Which of the crystals of space group R-3m has the wanted band gap

The task is to find, among 14 crystals of space group R-3m, a crystal with a band gap of 6.822 eV, within 0.300 eV. We calculate the band gap for one candidate after another, with PBE+D3(BJ) in SIESTA.

Before starting, it helps to recall the formation energy of the candidates, known from earlier calculations:

| candidate | formation energy (eV/atom) |
|---|---|
| CaPbF4 | -3.26 |
| Sb2Te2Se | -0.21 |
| RbLaCl4 | -2.55 |
| Zn2Al3GaO8 | -2.49 |
| LiAgCl2 | -1.32 |
| ZnSiN2 | -0.73 |
| SrCaF4 | -4.12 |
| LiGaF4 | -2.82 |
| Sb2Se3 | -0.30 |
| Ag2BrCl | -0.52 |
| BaCaF4 | -4.05 |
| LiInF4 | -2.82 |
| MgZnO2 | -2.20 |
| MgGeN2 | -0.62 |

Earlier results for crystals of space group R-3m show that those with a higher formation energy mostly have a smaller band gap. We use this to guide the choice of candidates.

For RbLaCl4, the first crystal we calculate, the band gap is 4.061 eV. The result is below the target. We therefore choose a candidate with a lower formation energy, namely SrCaF4 at -4.12 eV/atom, and obtain 6.866 eV. With this, the target of 6.822 eV is met, and the search among the crystals ends.